Looking for the biaxial strain in the (100) plane that puts the mean nearest-neighbour distance of AgSbCl4 (C2/m) at 2.696 Å to within 0.001 Å, using vdW-DF-cx calculations in SIESTA. The available settings are limited to 0, +1, +2 and +3 %, and the answer must be sought among these.

Run 1 at +2 % gives 2.703 Å. With the value too high and knowing that stretching a crystal usually moves its atoms apart, we step over to 0 %. That run gives 2.696 Å. Close enough to 2.696 Å, so we're done.